The question addressed here is at which pressure the Fermi velocity of NbC (rock salt) reaches 8.20 ×10⁵ m/s, within 0.01 ×10⁵ m/s, and it is answered by LDA calculations in FLEUR MaX-R8.1. Structural relaxation had been performed earlier with PBEsol, and the resulting crystal structures were used as they were. Calculations are available only at 0, 2, 4 and 6 GPa, so the answer can be given only in terms of these settings.

The first run, at 0 GPa, gives 8.16 ×10⁵ m/s. The opening run used a setting at the limit of the range, and its value turned out to be too low. This left only one side of the range open, so the search moved on to 4 GPa, where the value was 8.24 ×10⁵ m/s.

A straight line through the last two runs reaches the target at about 2.0 GPa. The nearest available setting is 2 GPa, which gives 8.20 ×10⁵ m/s. This lies within the tolerance of the target, and the search therefore ends here.